At which share of Na replaced by K does the density of Na3SbS4 (I-43m) reach 2.87 g/cm³, within 0.01 g/cm³? Calculations with r2SCAN in GPAW answer this. Runs can only be done at 0, 33.3, 66.7 and 100 %.

The first run, at 100 %, gives 2.64 g/cm³. The first run used a setting at one end of the range, and its result was too low. Only settings on one side of it remain. The next run uses 33.3 % and gives 2.78 g/cm³.

The last step went the right way but not far enough. The next run, further on at 0 %, gives 2.87 g/cm³. This is within the tolerance. The search is complete.